Screening films with (100) faces for a target ionisation energy

We looked for a crystal with an ionisation energy of 5.168 eV, give or take 0.100 eV, among 11 films with (100) faces. Candidates were calculated one by one with r2SCAN in VASP. All geometries were relaxed with PBEsol first, and the values here were calculated on those.

The band gap of every candidate is already known from earlier calculations:

| candidate | crystal structure | film | band gap (eV) |
|---|---|---|---|
| CdCu2SiTe4(100) | I-42m | 12.2 Å | 0.69 |
| AlGa4P5(100) | I-4m2 | 3.9 Å | 2.20 |
| MgCd2Se3(100) | I-4m2 | 10.7 Å | 2.11 |
| Zr3Se2O4(100) | – | 8 Å, Se at the surface | 0.96 |
| AlPS4(100) | I-4 | 8.3 Å | 2.33 |
| SnO2(100) | P4_2/mnm | 9.5 Å | 2.05 |
| TeSe5(100) | C2 | 15.8 Å | 0.54 |
| Mg2CdO3(100) | C2/m | 19.8 Å | 2.29 |
| Ta2FeO6(100) | P4_2/mnm | 4.8 Å | 0.41 |
| MgGeO3(100) | C2/m | 12.4 Å | 3.58 |
| Al4GaAs5(100) | I-4 | 4.5 Å | 0.19 |

In earlier results for films with (100) faces, the ones with a larger band gap have mostly had a higher ionisation energy too. We use this to pick the next candidate.

1. Starting with TeSe5(100), we get 5.713 eV.
2. The result is above the target, so the next candidate should have a smaller band gap. Al4GaAs5(100), with 0.19 eV, comes out at 4.788 eV.
3. The last two results, joined by a straight line, point to a band gap near 0.33 eV. Of the remaining crystals, Ta2FeO6(100) fits best (0.41 eV). Its result is 5.224 eV.

This is the crystal the search was after, found after three runs.